### Dependence of the volume per atom of HfNb2CN2 (P3m1) on biaxial strain in the (11-20) plane

The target is a volume per atom of 11.19 Å³ ± 0.03 Å³ for HfNb2CN2 (P3m1). The biaxial strain in the (11-20) plane is varied, and each setting is evaluated with PET-OMat-S in UPET. Calculations are available only at -2, -1, 0, +1 and +2 %.

At 0 %, the first calculation yielded 11.46 Å³.

It is known that stretching a crystal usually gives it more volume. Because the current value is too high, -2 % was chosen next, and it yielded 11.20 Å³. The required value of 11.19 Å³ is reproduced within the tolerance. No further settings were tried.